# Choosing the share of N replaced by C for a target density in ZrN (rock salt)

For ZrN (rock salt), we search for the share of N replaced by C that gives a density of 6.8 g/cm³, with a tolerance of 0.1 g/cm³. The calculations use PBE in Quantum ESPRESSO. You can pick from 0, 33.3, 66.7 and 100 %, and no other settings are possible for the runs.

The first run, at 100 %, gives 6.6 g/cm³. The first run, at the outermost setting, gave a value that is too low. With that, the search can only move in one direction. Next comes 33.3 %, with a result of 7.0 g/cm³.

From the last two runs, a linear estimate puts the target at roughly 67 %. We run at 66.7 %, as close as we can get, and obtain 6.8 g/cm³. We stop at 66.7 %, where the value of 6.8 g/cm³ meets the target. In total we made three runs.